### Setting the density of C (diamond) through the share of C replaced by Si

At what share of C replaced by Si does the density of C (diamond) reach 3.160 g/cm³, to within 0.020 g/cm³? This is answered with a series of PBEsol calculations in SIESTA. No intermediate settings are available, as runs are limited to 0, 37.5, 50, 87.5 and 100 %.

The search begins with a run at 87.5 %. The result is 2.485 g/cm³. This is too low, and one run does not show which way to go, so a second run is made at 37.5 %. It gives 3.227 g/cm³.

The target lies between the results at 37.5 % and 87.5 %, so the next run is at 50 %, between the two. It gives 3.171 g/cm³. That is within the tolerance of the target value, and no further runs are needed. Interpolated between runs, the exact value of 3.160 g/cm³ corresponds to about 50.6 %.